The task is to locate the biaxial strain in the (100) plane at which KAsO2 (Pbcm) reaches a strain normal to the plane of 1.0 %, with a tolerance of 0.1 %. Calculations were done with PBEsol in VASP. Runs are available only at -2, -1, +1 and +2 %.

The first run, at +1 %, gives -0.4 %. So far the value is too low, and a crystal that is stretched in a plane usually gets thinner across it. On that basis -2 % is next. Outcome: 0.9 %. The result meets the target (1.0 %) within tolerance. Search complete.